### Which of the crystals that contain potassium has the wanted formation energy

Here 11 crystals that contain potassium are searched for a formation energy of -3.1763 eV/atom, within 0.1000 eV/atom. PBEsol runs in VASP take them one after another. Known from earlier calculations, the volume per atom values of the candidates are as follows.

```
candidate  structure  volume per atom (Å³)
K4AsF           R-3m                 29.83
K4CdBi2         R-3m                 45.74
KLaTi2O6       I-42m                 11.73
KLaHfSnO6      F-43m                 13.45
KAgH2O2           Pm                 13.03
KHgAs       P6_3/mmc                 29.50
KLaSn2Se6     P4/mmm                 28.68
KNa4LiSb2       R-3m                 29.64
K2NiF6         Fm-3m                 14.56
KLa2TaO6      P2_1/c                 15.37
KBaTiNbO6      F-43m                 12.60
```

Among crystals that contain potassium, those with a larger volume per atom mostly have a higher formation energy, according to earlier results. The choice follows that.

1. KLaHfSnO6 comes first, with a formation energy of -2.7443 eV/atom.
2. Too high. A crystal with a smaller volume per atom comes next: KLaTi2O6, at 11.73 Å³. It gives -3.1436 eV/atom.

That matches -3.1763 eV/atom within the tolerance, so this is the crystal.